Which of 14 crystals that contain aluminium has an effective electron mass of 0.22 mₑ, within 0.01 mₑ? We answer this by calculating one candidate at a time with r2SCAN in the unnamed plane-wave code.

Earlier calculations already give the band gap for every candidate. These values are collected in the following table.

| candidate | band gap (eV) |
|---|---|
| ScAlIn2O6 (P-6m2) | 2.862 |
| AlGa2In2As5 (I-4m2) | 0.751 |
| Al3Ga3Sb2As4 (Cm) | 1.067 |
| ZnAl3GaCdO8 (R3m) | 3.542 |
| AlAuTe2 (I-42d) | 0.729 |
| La2AlInO6 (R-3) | 4.908 |
| Sc3AlGaN5 (Cmcm) | 0.764 |
| AlGaO3 (R3) | 4.777 |
| Al2Ag2SeS3 (C2) | 2.306 |
| Al2Ga4P3N3 (C222) | 1.413 |
| Al2GaInN4 (P-6m2) | 1.825 |
| AlGa3Sb3P (R3m) | 0.360 |
| Al2Ga2SbAs2P (P2) | 0.835 |
| Al2AsP (P2_1/m) | 0.617 |

The choice is guided by earlier results for crystals that contain aluminium. In those, crystals with a larger band gap mostly show a larger effective electron mass. We start with AlGaO3 and obtain an effective electron mass of 0.35 mₑ. We are above the target and go to a smaller band gap: the calculation for ZnAl3GaCdO8, with a band gap of 3.542 eV, yields 0.32 mₑ. The result is above the target. We therefore choose a candidate with a smaller band gap, namely ScAlIn2O6 (2.862 eV), and obtain 0.30 mₑ. That is too high, so a crystal with a smaller band gap is next: Al2Ag2SeS3, with a band gap of 2.306 eV. It gives 0.22 mₑ. That meets the target of 0.22 mₑ, so the search stops with this crystal.